Finding a target mean nearest-neighbour distance among crystals of three elements

Using CHGNet 0.3.0+D3(BJ) in the chgnet package, we calculate the mean nearest-neighbour distance of 14 crystals of three elements one at a time until one reaches 2.585 Å, within 0.030 Å. The table lists the mean atomic mass of each candidate, which we already know.

```
candidate         structure  mean atomic mass (u)
ZnCdSe2                P3m1                 83.93
ZnSeO4                 P2/c                 34.72
LuNbO4                 C2/c                 55.31
Co2SiGe                P2_1                 54.65
TaNbO5                 Pmm2                 50.55
MgSn5O6                P4mm                 59.49
La4NiO8                Cmmm                 57.10
Sc2InN3                C2/m                 41.13
RbCdF3     cubic perovskite                 50.97
Sc2Si2O7               C2/m                 23.46
AlInAs2                 R3m                 72.91
Mg3Zn5O8               Imm2                 32.99
Zn2SeS                  R3m                 60.45
AgBiS2                 R-3m                 95.24
```

Among crystals of three elements, a higher mean atomic mass mostly goes with a larger mean nearest-neighbour distance, according to earlier results. This guides our next pick.

1. Our first choice, Sc2Si2O7, yields 1.715 Å.
2. Too low. A higher mean atomic mass should help, so we try ZnCdSe2 (83.93 u) and get 2.496 Å.
3. We fit a straight line to the last two results and read off a mean atomic mass of about 90.82 u. Next is AgBiS2, whose mean atomic mass of 95.24 u is closest. It gives 2.755 Å.

With a target of 2.585 Å, the results and the search rule bound the mean atomic mass below by 83.93 u and above by 95.24 u. No untried candidate lies within these bounds, so the search stops after three runs without a result. The closest result is that of ZnCdSe2, 2.496 Å.